**Determination of the biaxial strain in the (001) plane that gives Co2Pd (Immm) a prescribed density**

For Co2Pd (Immm), the biaxial strain in the (001) plane is sought at which the density equals 10.070 g/cm³, within 0.030 g/cm³. Calculations with MEAM, carried out in LAMMPS 22 Jul 2025, provide the answer. Calculations can be performed only at the following settings: -1.5, 0, +1.5 and +3 %.

Starting at 0 %, one obtains 9.965 g/cm³. The next run uses -1.5 % and gives 10.131 g/cm³. This setting was chosen because the value so far was too low, and stretching a crystal usually lowers its density. For the neighbouring settings -1.5 % and 0 %, the results lie on either side of the target of 10.070 g/cm³. Neither is close enough to it. A linear estimate puts the target at about -0.9 %, and the closest of the available settings is -1.5 %, which gives 10.131 g/cm³.